This search looks for the biaxial strain in the (001) plane at which the mean nearest-neighbour distance of WO3 (ReO3 type) comes to 1.910 Å, to within 0.001 Å. PBEsol calculations, run in Quantum ESPRESSO 7.5. The available settings are 0, +0.8, +1.6 and +2.4 %, and no others can be run.

Run 1: 0 %, result 1.904 Å.

Current result: too low. Because stretching a crystal usually moves its atoms apart, +1.6 % is the setting to try next. The run gives 1.917 Å.

A straight line through the last two runs reaches the target near +0.74 %. Nearest available setting +0.8 % gives 1.910 Å.

The target is met within tolerance after three runs. No further runs.